### Finding the biaxial strain in the (0001) plane that gives WC (WC type) a chosen density

At what biaxial strain in the (0001) plane does the density of WC (WC type) reach 15.09 g/cm³, within 0.06 g/cm³? We answer this with calculations using PBE in Quantum ESPRESSO 7.5. Only the following settings are available for runs: -1.5, 0, +1.5 and +3 %.

At -1.5 %, the starting point, the result is 15.83 g/cm³.

Because stretching a crystal usually lowers its density, a result that is too high points toward 0 %. Running at 0 %, we obtain 15.44 g/cm³.

The linear estimate from the last two runs is about +1.3 %. The nearest setting we can use is +1.5 %, and it yields 15.07 g/cm³.

We have reached the target of 15.09 g/cm³ within the tolerance, which ends the search.